## Finding the isotropic strain that gives Mg2Ge (antifluorite) a set shortest interatomic distance

At which isotropic strain does the shortest interatomic distance of Mg2Ge (antifluorite) come to 2.746 Å, within 0.005 Å? We find out with PBE in the unnamed plane-wave code. We can run the calculation only at -5.76, -3.12, -1.25, -0.76 and 0 %.

We start at 0 %. The result is 2.780 Å. Physics points the way here: stretching the lattice lengthens the bonds. With the value too high, we pick -0.76 %. The result is 2.759 Å. The last two runs give a linear estimate of about -1.23 %. We choose -1.25 %, the closest setting, and find 2.746 Å. This meets the target. At -1.25 % the value is 2.746 Å, close enough to 2.746 Å. The search takes three runs.